At which pressure does Al2GaSb2As (Imm2) have a mean nearest-neighbour distance of 2.5151 Å? We accept a deviation of 0.0030 Å. The calculations use r2SCAN in VASP 6.6.1. Only the settings 0, 1.5, 3, 4.5 and 6 GPa can be used for the runs.

The first run is at 3 GPa. It gives 2.4981 Å.

The value so far is too low. Since pressure usually brings the atoms closer together, we move to 1.5 GPa. It gives 2.5159 Å. We are close enough to 2.5151 Å now, so we stop. In total we made two runs.